We have 11 crystals that contain platinum and want one whose effective hole mass is 0.7 mₑ, give or take 0.1 mₑ. We calculate the effective hole mass for one candidate after another with PBEsol in VASP.

From earlier calculations we already have the minimum direct gap of each candidate, and we put them in a table.

```
candidate              minimum direct gap (eV)
CsRbPt3S4 (Fmm2)                         1.562
Ca2TiPtO6 (C2/m)                         1.148
SrPtTeO6 (P312)                          2.344
Ca2HfPtO6 (C2/m)                         1.549
Hf2NiPtGe2 (P-4m2)                       0.639
PtSnS4 (P-4m2)                           1.584
TaGaPt (half-Heusler)                    0.990
YPtSb (half-Heusler)                     0.352
CsRbPtCl6 (F-43m)                        1.885
Ca2ZrPtO6 (C2/m)                         1.488
PtSn3S8 (R-3m)                           0.974
```

If we look at earlier results for crystals that contain platinum, a larger minimum direct gap mostly comes with a larger effective hole mass. We choose the next candidate with that in mind. We try SrPtTeO6 first and find 2.7 mₑ. Too high. We move to a smaller minimum direct gap and take Ca2ZrPtO6, whose minimum direct gap is 1.488 eV. It gives 2.7 mₑ. The result is above the target, so we go for a smaller minimum direct gap. With YPtSb, at 0.352 eV, we get 0.1 mₑ. We take a linear estimate through the last two results: a minimum direct gap of about 0.614 eV. The best match left is Hf2NiPtGe2, at 0.639 eV, which gives 0.5 mₑ. The linear estimate from our last two results points to a minimum direct gap of about 0.782 eV. We take PtSn3S8, nearest at 0.974 eV, and get 1.2 mₑ. Here the search comes up empty. The rule and the data so far tell us to look for a minimum direct gap between 0.639 eV and 0.974 eV. We go through the remaining candidates, and none of them lies there. Of all the results, the value for Hf2NiPtGe2, 0.5 mₑ, comes nearest.